Among crystals that contain selenium: which crystal has the band gap we need

We look for a band gap of 1.20 eV, within 0.03 eV, among 11 crystals that contain selenium. The band gap is calculated with HSE06@PBE in GPAW, one candidate at a time. The crystal structures were relaxed beforehand with a different method, PBE+D3(BJ). Here is the mean atomic mass of each candidate. These values are already known.

```
candidate     structure  mean atomic mass (u)
BiSb3Te3SeS2         Cm                   110
Mo2TeSe2S          P3m1                    85
Ga6TeSe3S2           Cm                    71
Mo3Te2Se3S           Cm                    90
ZrSeS              C2/m                    67
ZrHfSe3S           P3m1                    90
Bi2TeSeS             Pm                   131
Al2TeSe              Cm                    65
W4Se5S3              Cm                   102
As2SeSBrCl           Pm                    63
Mo2TeSeS2            Cm                    77
```

We can lean on earlier results for crystals that contain selenium. In those, crystals with a higher mean atomic mass mostly had a smaller band gap. The choice follows this trend. We start with As2SeSBrCl. The result is 1.91 eV. Too high. The next candidate should have a higher mean atomic mass. We choose BiSb3Te3SeS2, whose mean atomic mass is 110 u, and get 0.84 eV. The result is too low. We move to a lower mean atomic mass and take Mo3Te2Se3S (90 u). It gives 1.17 eV. This is the crystal we were looking for.